The question here is which of 13 crystals that contain selenium has a volume per atom of 16.87 Å³ to within 0.40 Å³. We calculate the volume per atom candidate by candidate with PBEsol, using the unnamed plane-wave code. The table below gives the mean atomic mass of each candidate, which is known beforehand.

| candidate | structure | mean atomic mass (u) |
|---|---|---|
| Cd3Se2S | P3m1 | 87.9 |
| Ge2Se3S | Fmm2 | 69.0 |
| Mg7PbTe2Se6 | Amm2 | 69.1 |
| ZnCd3Te2SeS | Cm | 96.1 |
| GeSb2Te2Se2 | Imm2 | 104.2 |
| Mg3Zn2Hg3Se8 | Cmm2 | 89.8 |
| CdGeSe2 | P4/mmm | 85.7 |
| Mg2Hg2TeSe3 | R3m | 101.8 |
| Sb2Se5 | P2_1/c | 91.2 |
| Ga3AuAs2Se2 | P-4m2 | 89.2 |
| TaPbSe2 | P-6m2 | 136.5 |
| Be7HgTe2Se6 | Amm2 | 62.0 |
| Zn2SeS | C2/m | 60.4 |

Among crystals that contain selenium, a higher mean atomic mass has mostly gone together with a larger volume per atom in earlier results. This trend guides which candidate we try next.

We begin with Cd3Se2S, whose volume per atom comes out at 26.96 Å³.

The value lies above the target, so we move to Zn2SeS, whose lower mean atomic mass of 60.4 u should help. It gives 17.07 Å³.

This meets the target of 16.87 Å³ within the tolerance, so the search ends with this crystal.